Among 10 crystals that contain barium, one with an effective electron mass of 0.36 mₑ is sought. The tolerance is 0.02 mₑ. Candidates are calculated one after the other with PBEsol in VASP.

The band gap of every candidate is known from earlier calculations. It is listed below.

```
candidate       structure  band gap (eV)
Ba2Ca3As2O2        I4/mmm          1.093
Ba3SrSn4O8             P1          1.463
BaHF         half-Heusler          3.634
BaCaSn2O6            Pmm2          1.118
BaZn2F6             P-3m1          3.643
BaSrScTaO6         P4/nmm          3.064
K5Ba2Sb3           I4/mmm          0.570
Ba2LaAg5Te6          C2/m          0.753
BaPdTe             I4_1md          0.340
Ba2InSbTe5         Cmc2_1          0.554
```

Earlier results for crystals that contain barium show a trend. Those with a larger band gap mostly have a larger effective electron mass. This guides the choice. The rule applies only to crystals that contain barium.

A first calculation for Ba2InSbTe5 gives 0.16 mₑ.

The result is below the target. So a crystal with a larger band gap comes next: BaCaSn2O6, at 1.118 eV. It yields 0.19 mₑ.

The result is too low. Next comes Ba3SrSn4O8, with a larger band gap of 1.463 eV. Its value is 0.67 mₑ.

No crystal was found. By the guiding rule, the band gap should lie between 1.118 eV and 1.463 eV. None of the remaining candidates has a band gap in that window. The nearest value was 0.19 mₑ, for BaCaSn2O6. The target was 0.36 mₑ.